Objective: find the thickness of a film with (110) faces at which the mean nearest-neighbour distance of BP (zinc blende) reaches 1.936 Å within 0.001 Å. Each run is a PBEsol calculation in Quantum ESPRESSO 7.5. Runs are available only at the following settings: 4.8, 9.6, 14.4 and 19.2 Å.

Starting at 9.6 Å, the result is 1.924 Å.

This is below the target. One run does not show in which direction to move, so a second run is made at 19.2 Å. It gives 1.940 Å.

With the target between the values at 9.6 Å and 19.2 Å, the setting 14.4 Å is tried. It gives 1.935 Å.

The result agrees with the target of 1.936 Å within the tolerance. The search is complete after three runs.

All runs described above are listed below in order of execution.

```json
[
  {"thickness (Å)": 9.6, "mean nearest-neighbour distance (Å)": 1.924},
  {"thickness (Å)": 19.2, "mean nearest-neighbour distance (Å)": 1.940},
  {"thickness (Å)": 14.4, "mean nearest-neighbour distance (Å)": 1.935}
]
```